Biaxial strain in the (010) plane required for a given volume per atom of Li5BrCl4 (Immm)

For Li5BrCl4 (Immm), the biaxial strain in the (010) plane is varied until the volume per atom equals 17.03 Å³ within 0.04 Å³. Each run uses CHGNet 0.3.0+D3(BJ) in the chgnet package. Runs are possible only at the following settings: -1.2, 0, +1.2 and +2.4 %.

Starting point: 0 %, with a result of 16.78 Å³.

The current value is too low. Since stretching a crystal usually gives it more volume, the next run moves to +2.4 %, which gives 17.32 Å³.

Fitting a straight line to the last two results puts the target near +1.1 %. The run is made at +1.2 %, the nearest available setting, and gives 17.02 Å³.

That lies within the tolerance, so no further run is needed. Total: three runs.